Here I determine the share of Te replaced by Se at which AgInTe2 (I-42d) reaches a lattice parameter a of 6.42 Å, within 0.02 Å, by calculation with r2SCAN in VASP. Runs are only possible at 0, 25, 50, 75 and 100 %.

Starting at 0 %, I get 6.52 Å. Starting from the extreme setting gave a value that is too high, so I move inward to 25 %. The result is 6.42 Å. This satisfies the tolerance, so no further run is needed.